Screening crystals of space group Cmmm that contain nickel by Debye temperature

We searched 10 crystals of space group Cmmm that contain nickel for one with a Debye temperature of 458.84 K, within 7.00 K, computing the Debye temperature of each candidate in turn with MACE-MPA-0 in MACE. Earlier calculations provide the mean nearest-neighbour distance for the candidates, as summarised in the table.

| candidate | mean nearest-neighbour distance (Å) |
|---|---|
| In3Ni2Au | 2.69 |
| GdCo4Ni | 2.48 |
| In3Ni2Ag | 2.69 |
| MnNi2Pt | 2.61 |
| LaNi2Pd3 | 2.66 |
| Fe3Co2Ni | 2.47 |
| Fe2Ni9Pt | 2.48 |
| MnFeNiPt | 2.57 |
| LaCo3Ni2 | 2.49 |
| In3Ni2Cu | 2.65 |

In earlier results for crystals of space group Cmmm that contain nickel, the Debye temperature was mostly lower where the mean nearest-neighbour distance was larger. The search uses this as a guide. A first calculation for Fe2Ni9Pt yields a Debye temperature of 448.01 K. This is too low, so we turned to a crystal with a smaller mean nearest-neighbour distance: Fe3Co2Ni, whose mean nearest-neighbour distance is 2.47 Å, gives 460.25 K. With this the target of 458.84 K is met within the tolerance, and this crystal is the answer.